We search 12 films with (110) faces that contain silicon for one with an ionisation energy of 5.042 eV (to within 0.200 eV), calculating candidates one by one with HSE06@PBE in GPAW. The geometries used here come from earlier relaxations with PBEsol. Earlier calculations provide the following band gaps for the candidates.

```
candidate,crystal structure,film,band gap (eV)
Lu2Si2O7(110),C2/m,5.3 Å,5.341
SiGe(110),zinc blende,"11.8 Å, H-capped",1.564
Si3Ge(110),Pmn2_1,"10.4 Å, H-capped",1.949
ZrSiSeO3(110),–,"9 Å, Se at the surface",2.430
SiO2(110),C222_1,4.3 Å,7.407
Mg2Si3GeN6(110),–,"10 Å, Ge at the surface",3.173
SiC(110),zinc blende,"15.4 Å, H-capped",2.607
ZrSiO4(110),I4_1/amd,9.4 Å,6.398
Si4PN3O2(110),–,"9 Å, P at the surface",2.925
Mg2HgSi3N6(110),–,"10 Å, Hg at the surface",3.365
MgSiN2(110),I-42d,9.8 Å,3.940
SiGe2Sn(110),I-42d,"10.3 Å, H-capped",1.507
```

Among films with (110) faces that contain silicon, a larger band gap has mostly gone with a higher ionisation energy in earlier results. We use this to pick candidates.

MgSiN2(110) comes first, and its ionisation energy is 6.259 eV. To bring the value down, the search moves to a smaller band gap and takes ZrSiSeO3(110) (2.430 eV), which gives 5.786 eV. The result is above the target. Next is SiGe(110), with a smaller band gap of 1.564 eV, giving 4.789 eV. A straight line through the last two results puts the target at a band gap of about 1.784 eV. The closest remaining candidate is Si3Ge(110) (1.949 eV), which gives 5.279 eV. We stop the search after four runs. Our results indicate a band gap in the range from 1.564 eV to 1.949 eV for the wanted crystal, aiming at 5.042 eV. None of the candidates not yet tried falls within this window. Si3Ge(110)'s result, 5.279 eV, came closest.